Search over share of Mg replaced by Cd for MgCl2 (CdI2 type). Goal: band gap = 5.496 eV within 0.100 eV. Runs: vdW-DF-C09, SIESTA. Runs are available only at 0, 33.3, 66.7 and 100 %.

Start at 33.3 %. Result: 4.268 eV. To see which way to go from a value that is too low, run at 0 %. It gives 5.542 eV. The result is close enough to 5.496 eV. Search ends.